**Finding the biaxial strain in the (001) plane at which TiSn3Se7S (Pm) reaches a chosen reflectance at 589 nm**

Using VASP and r2SCAN+D3(BJ), we search for the biaxial strain in the (001) plane at which TiSn3Se7S (Pm) reaches a reflectance at 589 nm of 30.0 % within 0.1 %. Calculations are available only at the following settings: -2.4, -1.6, -0.8 and 0 %.

At -1.6 %, the first result is 29.3 %. So far the value is below the target. A second point at 0 % gives 30.8 %. Fitting a straight line to the last two results puts the target at roughly -0.85 %. Running at -0.8 %, the nearest setting, gives 30.0 %. We have reached the target of 30.0 % within the tolerance, so we stop.